I sought, among 12 crystals of space group R-3m, a crystal with a shear modulus of 22.2 GPa within 3.0 GPa. The shear modulus was computed with PET-OMat-S in UPET 0.3.1, one candidate at a time. From earlier calculations, the mean nearest-neighbour distance of each candidate is already known. I list these values in the following table.

```
candidate   mean nearest-neighbour distance (Å)
MgAl3Si8                                   2.51
AlNi                                       2.50
Co2Ni2Pd                                   2.48
LaSm                                       3.67
Hf2V4C5                                    2.07
FeNi6Pt                                    2.49
Y5P2N3                                     2.56
Sc4Ga2PtIr                                 2.85
Pb8Te4SeS3                                 3.11
Y4InAgHg2                                  3.18
Zn2TeSe                                    2.75
Al2PN                                      2.23
```

In earlier results for crystals of space group R-3m, the mean nearest-neighbour distance and the shear modulus have mostly moved in opposite directions, a larger mean nearest-neighbour distance going with a lower shear modulus. I follow this trend in picking the next candidate.

The search starts with LaSm. Its shear modulus is 13.5 GPa. The result is below the target. Moving to a smaller mean nearest-neighbour distance, I took Pb8Te4SeS3, at 3.11 Å, which gives 21.5 GPa. I stop here, since this crystal meets the target of 22.2 GPa.